# Finding the pressure that sets the volume per atom of TaNbO4 (Cmmm)

At which pressure does the volume per atom of TaNbO4 (Cmmm) reach 11.730 Å³, within 0.030 Å³? Calculations with SevenNet-0 in SevenNet answer this. Only the values 0, 4, 8 and 12 GPa can be sampled in the calculations.

At 4 GPa, the first run gives 11.920 Å³. The last value was too high. It is known that pressure lowers the volume per atom. This points to 8 GPa as the next setting. The run gave 11.725 Å³. This value is close enough to the target. The search is complete after two runs.